Using PBE in Quantum ESPRESSO 7.5, we search for the strain along [001] under uniaxial stress that gives MgGeO3 (Pnma) a band gap of 3.04 eV, within 0.02 eV. Before these calculations, the structures were relaxed with a different method, PBEsol. The choice is limited to -3, -1.5, 0, +1.5 and +3 %, because runs were possible only at these settings.

We start at 0 %, which gives 3.16 eV. This lies above the target. To find out which way to go, a second run is made at -3 %, and it gives 3.34 eV. A linear estimate based on the last two runs points to about +2.0 %. We therefore run at +1.5 %, the closest available setting, and obtain 3.05 eV. This meets the target within the tolerance, which ended the search.